Selection from crystals of space group C2 on the basis of band gap

This memo sets out a search among 13 crystals of space group C2 for a band gap of 2.773 eV within 0.100 eV, calculating one candidate at a time with r2SCAN in the unnamed plane-wave code. For each candidate, the formation energy from previous calculations is tabulated below.

```
candidate      formation energy (eV/atom)
AlGaCu2Te2Se2                      −0.500
NaCuH2O2                           −1.021
Si3Sn                               0.281
MgCdSi2As2P2                       −0.359
ZnAu2SiSe2S2                       −0.363
HfTi4RuC2N4                        −1.285
CoPd5C2                             0.204
Li2ZnSiSe2S2                       −1.066
Sn9Pb                               0.119
SnC3O8                             −1.089
Au5Sn                              −0.013
Ta3WSi8                            −0.117
Ga4Cu2P2SeS3                       −0.620
```

Past results for crystals of space group C2 suggest that a higher formation energy mostly means a smaller band gap, and this is used to guide the search.

1. We began with Au5Sn, which gives 0.000 eV.
2. Next comes SnC3O8, chosen for its lower formation energy of −1.089 eV/atom because the last result was too low, and it yields 3.674 eV.
3. The value exceeds the target. We therefore moved to Ga4Cu2P2SeS3, whose formation energy is higher at −0.620 eV/atom, and obtained 0.730 eV.
4. From the last two results, a linear estimate puts the target at a formation energy of roughly −0.945 eV/atom. Among those left, NaCuH2O2 is nearest with −1.021 eV/atom. It yielded 2.266 eV.
5. The straight line through the two latest results meets the target at a formation energy of about −1.153 eV/atom. Among the remaining crystals Li2ZnSiSe2S2, with −1.066 eV/atom, is closest, and its result is 2.704 eV.

The result lies within tolerance of the target of 2.773 eV, so the search closes with this crystal.